### A target work function among films with (101) faces

We screen 11 films with (101) faces for a work function of 4.683 eV, with a tolerance of 0.040 eV. Each calculation uses PBEsol in VASP 6.6.1 and treats a single candidate.

Previous calculations provide the mean nearest-neighbour distance for all candidates. The table below collects them.

| candidate | crystal structure | film | mean nearest-neighbour distance (Å) |
|---|---|---|---|
| FeO(101) | P4_2/mmc | 9.7 Å | 1.8606 |
| Al4CuPt(101) | P4/mmm | 6.7 Å | 2.4555 |
| Pt2Si(101) | I4/mmm | 9.8 Å | 2.3938 |
| ZnIn2(101) | I4/mcm | 10.5 Å | 2.7988 |
| CuBi2(101) | I4/mcm | 8.8 Å | 2.7263 |
| CuO(101) | P4_2/mmc | 5.1 Å | 1.8372 |
| SrNi2Ge2(101) | I4/mmm | 3.8 Å | 2.3868 |
| LaNi2As2(101) | I4/mmm | 7.6 Å | 2.4273 |
| Hf3ZnGe2(101) | – | 8 Å, Zn at the surface | 2.6781 |
| BaRu2As2(101) | I4/mmm | 11.8 Å | 2.5881 |
| Zn2Hg3(101) | – | 12 Å, Zn at the surface | 2.9139 |

In earlier results for films with (101) faces, a larger mean nearest-neighbour distance usually accompanies a smaller work function. Candidates are chosen with this in mind.

1. The first candidate is CuBi2(101). Its work function comes out as 4.098 eV.
2. The result undershoots. A smaller mean nearest-neighbour distance should help, so we take SrNi2Ge2(101) (2.3868 Å). It returns 4.460 eV.
3. This falls short of the target. The next candidate has a smaller mean nearest-neighbour distance. We choose FeO(101), with 1.8606 Å, which yields 5.055 eV.

A total of three runs did not yield the wanted crystal. The search rule, together with these results, points to a mean nearest-neighbour distance between 1.8606 Å and 2.3868 Å. None of the untried candidates has a mean nearest-neighbour distance within these bounds. The result closest to the target was that of SrNi2Ge2(101), at 4.460 eV.